Finding the biaxial strain in the (0001) plane at which ZrSn4Se2S8 (P3m1) reaches a target volume per atom

In this protocol the biaxial strain in the (0001) plane is varied until the volume per atom of ZrSn4Se2S8 (P3m1), calculated with PET-OMat-S+D3(BJ) in UPET 0.3.1, matches 23.452 Å³ within 0.020 Å³. The setup permits computations at 0, +0.5, +1 and +1.5 %, and no further settings are included in the series.

The first run, at 0 %, gives 23.093 Å³. As the current result is too low and stretching a crystal usually gives it more volume, the search continues on the side this indicates, with +1 %. That run gives 23.347 Å³. Drawing a straight line through the two most recent results, we estimate that the target is reached near +1.41 %. We therefore run at +1.5 %, the closest available setting, and obtain 23.442 Å³. With this value inside the tolerance, the search is complete after three runs.